### Finding the pressure at which RuAs2 (Pnnm) has the desired density

Runs with r2SCAN in VASP 6.6.1 were used to locate the pressure at which the density of RuAs2 (Pnnm) equals 8.942 g/cm³ to within 0.040 g/cm³. Runs are restricted to the following settings: 0, 4, 8 and 16 GPa.

Starting at 0 GPa, the result is 8.235 g/cm³. So far the value is too low. The next setting follows from the fact that pressure raises the density, which points to 4 GPa. Its result is 8.431 g/cm³. From the last two runs, a linear estimate lands at about 14.4 GPa. At 16 GPa, the closest setting available, the result is 8.936 g/cm³. With this result inside the tolerance, the search is complete after three runs.

Below is each run in turn, in the same order as in the text above.

<table>
<tr><th>pressure (GPa)</th><th>density (g/cm³)</th></tr>
<tr><td>0</td><td>8.235</td></tr>
<tr><td>4</td><td>8.431</td></tr>
<tr><td>16</td><td>8.936</td></tr>
</table>